We want to find the biaxial strain in the (0001) plane at which MoSe2 (P6_3/mmc) has a maximum zone-centre phonon frequency without LO shift of 340.50 cm⁻¹, to within 0.80 cm⁻¹, using PBE+D3(BJ) in VASP 6.6.1. The calculations can only be carried out at -3, -1.5, 0, +1.5 and +3 %, so the answer has to come from among these settings.

A first run at 0 % comes out at 350.08 cm⁻¹. The value is too high, and one run cannot show which direction helps, so we add a run at +1.5 %, giving 345.90 cm⁻¹. A straight line through the last two runs reaches the target at about +3.4 %. The nearest available setting is +3 %, and it gives 341.05 cm⁻¹. With that, the result sits within the tolerance of the target, and the search closes after three runs.